Runs with PBE in VASP 6.6.1 were made to find the biaxial strain in the (11-20) plane at which Y2O3 (R-3c) had a band gap of 4.481 eV, within 0.007 eV. Calculations could be carried out only at -2.4, -1.6, -0.8 and 0 %.

A first calculation was made at 0 %. The result was 4.499 eV.

A value that was too high came from the first run, which had used the setting at the end of the range. The search therefore continued with -1.6 % on the only side left, and this run gave 4.425 eV.

Since the target fell between the values at -1.6 % and 0 %, -0.8 % was chosen next. It gave 4.466 eV.

No setting satisfied the tolerance. The results for the neighbouring settings -0.8 % and 0 % enclosed the target of 4.481 eV, and the closer one was for -0.8 %, at 4.466 eV. A straight line through both results crossed the target at about -0.44 %.